## Density of Ga2B3N5 (Cm) as a function of biaxial strain in the (010) plane

This section finds the biaxial strain in the (010) plane giving Ga2B3N5 (Cm) a density of 5.027 g/cm³, within 0.010 g/cm³, using PBEsol calculations in VASP 6.6.1. The permitted settings are -1.5, -0.75, 0, +0.75 and +1.5 %. No other values can be requested.

The search starts at 0 %, which gives 5.149 g/cm³. Value so far: too high. Physically, stretching a crystal usually lowers its density. The search therefore moves to +1.5 %, with the result 5.028 g/cm³. That lies within the tolerance, so no further runs are made.